We look for the strain along [0001] under uniaxial stress at which W4MoN5 (P-6m2) has a volume per atom of 10.110 Å³, within 0.006 Å³, and run PBEsol calculations in VASP 6.6.1 to find it. We pick the answer from 0, +1, +2 and +3 %, because those are the only settings we can run.

The first run, at 0 %, gives 10.074 Å³. So far the result is too low. We know that stretching a crystal usually gives it more volume, so the next run uses +2 % and gives 10.156 Å³. Fitting a straight line to the last two runs puts the target near +0.9 %. We take +1 %, the closest setting, which yields 10.114 Å³. That is within the tolerance, so no further runs are needed.